We seek the biaxial strain in the (001) plane at which the density of Ba2TiSnO6 (Fm-3m) comes to 6.55 g/cm³, within 0.02 g/cm³. Each run is a calculation with PBE in VASP. The available runs are limited to -2, -1, 0, +1 and +2 %.

Starting at 0 %, we obtain 6.48 g/cm³. At this stage the value is too low. Because stretching a crystal usually lowers its density, the search moves to −1 %. The result is 6.56 g/cm³. With this result the target is met within the tolerance. In total the search took two runs.